There are 11 crystals that contain sulfur to choose from. We look for one with a minimum direct gap of 2.003 eV, within 0.090 eV, calculating one candidate at a time with HSE06 in VASP. Before these calculations, the structures were relaxed with PBEsol. We know the mean atomic mass of all candidates beforehand. It is given in the table.

```
candidate	structure	mean atomic mass (u)
CsSO2F	Pnma	43.2
ScInSeS	R3m	67.7
Cd4Pb2Se3S3	P3m1	99.8
CdSnPbS3	P3m1	89.1
Mg2TeS	P-4m2	52.1
Li3VTe3S	R3m	60.8
ReTeS	F-43m	115.3
GaInAu2S4	P222_1	88.3
AlCuS2	P6_3/mmc	38.7
SnPb4S5	R-3m	110.8
SnPb2Te2S	P-3m1	136.7
```

Among crystals that contain sulfur, a higher mean atomic mass has in earlier results mostly gone together with a smaller minimum direct gap. The search draws on this tendency.

1. A first calculation for CsSO2F gives a minimum direct gap of 6.280 eV.
2. This is too high, so a crystal with a higher mean atomic mass comes next. It is ReTeS, with a mean atomic mass of 115.3 u, and it gives 1.156 eV.
3. A linear estimate gives a mean atomic mass of about 103.4 u for the target. Of the candidates left, Cd4Pb2Se3S3 lies closest, at 99.8 u. It gives 2.023 eV.

This value is close enough to the target of 2.003 eV. The search among the crystals ends here.